The aim is to find the pressure at which the lattice parameter a of CaRh2 (cubic Laves) reaches 7.43 Å, within 0.01 Å. This is determined by calculations with WC in SIESTA. Calculations are available only at the following settings: 0, 2.5, 5, 7.5 and 10 GPa.

The search starts at 0 GPa, with a result of 7.48 Å.

It is known that pressure usually shortens the lattice parameters. As the value was too high, the search moved to 5 GPa, and the result was 7.39 Å.

A straight line through the last two runs reaches the target at about 2.8 GPa. The nearest available setting is 2.5 GPa, which gives 7.43 Å.

This is within the tolerance, and the search was stopped after three runs.